For NiSi2 (fluorite), the goal is a volume per atom of 12.985 Å³, with a tolerance of 0.020 Å³. The setting to vary is the pressure, and each run is an r2SCAN calculation in GPAW. The available runs cover 0, 1.5, 3 and 4.5 GPa and nothing in between.

At 0 GPa, the first calculation yields 13.099 Å³. The value so far is too high. Since pressure lowers the volume per atom, the next setting to try is 1.5 GPa, which gives 12.980 Å³. The value meets the target of 12.985 Å³ within the tolerance. The search is complete after two runs.